Which of the crystals that contain indium reaches a wanted maximum zone-centre phonon frequency without LO shift

Here I try to find, out of 8 crystals that contain indium, one whose maximum zone-centre phonon frequency without LO shift is 202 cm⁻¹ within 20 cm⁻¹. Each candidate is calculated separately with revPBE+D3(BJ) in VASP 6.6.1. For all candidates, the mean atomic mass is known in advance:

\begin{tabular}{lr}
\hline
candidate & mean atomic mass (u) \\
\hline
GaInN2 (P-4m2) & 53.1 \\
InCuO2 (P6\_3/mmc) & 52.6 \\
AlInBiP (Pmm2) & 95.4 \\
GaInP2 (P-4m2) & 61.6 \\
AlInSbP (Pmm2) & 73.6 \\
In2TeSe (R3m) & 109.1 \\
NaIn2 (cubic Laves) & 84.2 \\
GaInAs2 (P-4m2) & 83.6 \\
\hline
\end{tabular}

I chose candidates with this in mind: among crystals that contain indium, earlier results show that the maximum zone-centre phonon frequency without LO shift is mostly lower where the mean atomic mass is higher. Starting with AlInBiP, I obtain a maximum zone-centre phonon frequency without LO shift of 372 cm⁻¹. Since the value is above the target, I choose In2TeSe, whose mean atomic mass is higher at 109.1 u. Its result is 211 cm⁻¹. In2TeSe meets the target with 211 cm⁻¹, after two runs.